## Tuning the transverse speed of sound of ZnTe (zinc blende) by share of Zn replaced by Hg

This memo reports a search for the share of Zn replaced by Hg at which ZnTe (zinc blende) has a transverse speed of sound of 1.46 km/s, to within 0.04 km/s. All runs use PBEsol in VASP. Only the following settings can be checked: 0, 25, 50, 75 and 100 %.

Run 1 was made at 0 % and gave 2.07 km/s.
Too high at the extreme setting means every candidate left lies on one side of it. The next run uses 50 % and returns 1.60 km/s.
On a linear estimate the target lies at about 65 %. Running at the nearest available setting, 75 %, yields 1.44 km/s.
Since this is within tolerance, the search ends after three runs.

For reference, the runs are tabulated here in the sequence in which they were carried out.

```
share replaced (%)  transverse speed of sound (km/s)
0                                               2.07
50                                              1.60
75                                              1.44
```